Going through crystals that contain nitrogen to match a density

Here we have 10 crystals that contain nitrogen, and we want the one whose density is 9.91 g/cm³, give or take 0.40 g/cm³. The density of each candidate gets calculated with PBE in SIESTA 5.4.2, one after the other.

What we have to start with is the mean atomic mass of each one:

```
candidate,structure,mean atomic mass (u)
Zr3CN2,Immm,52
Hf2TaWN2,P4mm,125
TaNbCN,R3m,75
Hf3N4,I-43d,84
Si2GeN4,I-42d,26
TaW2N3,R32,98
LuCuBrN,P3m1,83
Mg2ZnN2,P-3m1,28
Ta2NbN3,P6_3/mmc,83
YGaN2,P-6m2,47
```

Earlier results for crystals that contain nitrogen show that those with a higher mean atomic mass mostly have a higher density, so we use that to choose.

The first candidate is Ta2NbN3, and it gives 12.55 g/cm³.

The value is too high. A crystal with a lower mean atomic mass is taken next, TaNbCN (75 u), and gives 11.15 g/cm³.

The result exceeds the target, and the search turns to a lower mean atomic mass. The choice is Zr3CN2, at 52 u, which yields 6.93 g/cm³.

Between 52 u and 75 u: that's the mean atomic mass the wanted crystal should have, judging by the results and the rule we followed. Unfortunately, none of the untried candidates has a mean atomic mass in that interval, so there's nothing left to pick. Of the three runs we made, the one that got nearest was for TaNbCN, at 11.15 g/cm³.